## A target effective hole mass among crystals of four elements

Target: an effective hole mass of 1.53 mₑ, within 0.09 mₑ, among 12 crystals of four elements. Candidates were calculated one by one with PBE in FLEUR. The crystal structures had been relaxed beforehand with PBEsol. The band gap of each candidate is already known from earlier calculations:

| candidate | structure | band gap (eV) |
|---|---|---|
| SrLi4Se2Br2 | P4/mmm | 2.670 |
| KNaHCl | I-4m2 | 3.756 |
| Sr2TiSnO6 | Fm-3m | 3.214 |
| MgZnH2F2 | Cmmm | 1.080 |
| CdSiCS | P3m1 | 0.681 |
| ScAl2GaN4 | P-42m | 3.012 |
| KMgHBr2 | Pmmm | 4.141 |
| K2Na2H3Cl | I4/mmm | 2.662 |
| ZnBeTeSe | P3m1 | 1.427 |
| Sc3Ga2InN6 | P2/m | 1.244 |
| LaScAl2O6 | R32 | 3.777 |
| LiTl2BiCl6 | P4/mmm | 1.614 |

Going by earlier results for crystals of four elements, candidates with a larger band gap should mostly have a larger effective hole mass, so the choice is made on that basis.

1. We began with LaScAl2O6, which gives 0.97 mₑ.
2. Too low. A larger band gap should help, so KMgHBr2 (4.141 eV) comes next, giving 1.53 mₑ.

This meets the target of 1.53 mₑ, so it is the crystal in question.